With LAK in VASP, the minimum direct gap of 8 crystals that contain cadmium is calculated in turn to find one within 0.070 eV of 0.664 eV. The structures were relaxed beforehand with r2SCAN.

The table lists the known mean atomic mass of every candidate.

| candidate | mean atomic mass (u) |
|---|---|
| Cs2CdSnBr2Cl4 (I4/mmm) | 79.85 |
| Cd3Te2Se (Imm2) | 111.90 |
| CdRh2O4 (spinel) | 54.60 |
| Li2Ta2CdO7 (I4/mmm) | 50.02 |
| ScAlCdTe4 (I-4) | 99.25 |
| CdGeO3 (R-3c) | 46.61 |
| MgCdHg2Te4 (Pmm2) | 131.04 |
| Cd6TeS5 (C2) | 80.20 |

Earlier results for crystals that contain cadmium show that those with a higher mean atomic mass mostly have lower values of minimum direct gap. This guides the choice.

The search starts with ScAlCdTe4: 1.939 eV. This is above the target. A candidate with a higher mean atomic mass should help, and MgCdHg2Te4 has one, at 131.04 u. Its result is 0.708 eV. This is the crystal that was looked for, and the search ends.